Locating the pressure at which FePtSb (P-62m) attains a prescribed lattice parameter c

This section follows a search for the pressure that gives FePtSb (P-62m) a lattice parameter c of 2.9867 Å, within 0.0030 Å, the lattice parameter c being calculated with PBE in VASP. The calculations, however, can be carried out only at the settings 0, 2, 4 and 6 GPa, and the answer must therefore be sought among these values.

A first calculation at 0 GPa yields 3.0276 Å. It is known that pressure usually shortens the lattice parameters. With the current value too high, this fixes the side on which the search must continue, and the run with 4 GPa returned 2.9878 Å. With this value inside the tolerance, the search comes to an end.